The task is to find the share of O replaced by S that brings the mean nearest-neighbour distance of PbO (Pbcm) to 2.57 Å, within 0.03 Å, using rVV10 in the unnamed code. Our options for the calculation are 0, 25, 50, 75 and 100 %. Any answer has to be one of these.

First we try 100 %, which gives 3.01 Å.

Look at where we started: an end of the range, and the value was already too high. Only one direction is left, so we go to 50 %, which gives 2.51 Å.

Now we've bracketed it somewhere between 50 % and 100 %. The next run is at 75 %, between the two, and gives 2.67 Å.

So the search ends without a hit. 50 % and 75 % are neighbours, and 2.57 Å falls between their results, but neither is within the tolerance. The closer one is 50 %, at 2.51 Å. A straight line between the two reaches 2.57 Å at about 59 %.